Calculations with HSE06@PBE in GPAW 26.7.0 are used to locate the biaxial strain in the (0001) plane at which the minimum direct gap of Ga3InB4O12 (R32) equals 4.589 eV to within 0.010 eV. The structures had been relaxed with PBE before these calculations. Runs are available only at -2.4, -1.6, -0.8 and 0 %.

At -1.6 %, the starting point, the result is 4.515 eV. The value falls short of the target. With a single point the direction is unknown, so the next run is at -2.4 %, giving 4.592 eV. The search is complete after two runs, since this value is within the tolerance. By interpolation between runs, a value of exactly 4.589 eV corresponds to about -2.369 %.